## Dependence of the volume per atom of Be4I5Br3 (P1) on biaxial strain in the (001) plane

This experiment determines, with r2SCAN+D3(BJ) in GPAW, the biaxial strain in the (001) plane at which Be4I5Br3 (P1) has a volume per atom within 0.03 Å³ of 31.76 Å³. Only the settings -1.5, -1, -0.5 and 0 % are available for the calculations.

First setting: 0 %. Result: 32.14 Å³. At this stage the result is too high, and stretching a crystal usually gives it more volume. Setting −1 % is therefore run next. It gives 31.74 Å³.

This meets the target of 31.76 Å³ within the tolerance, and the search stops here. An interpolation between runs places the exact value of 31.76 Å³ at about −0.950 %.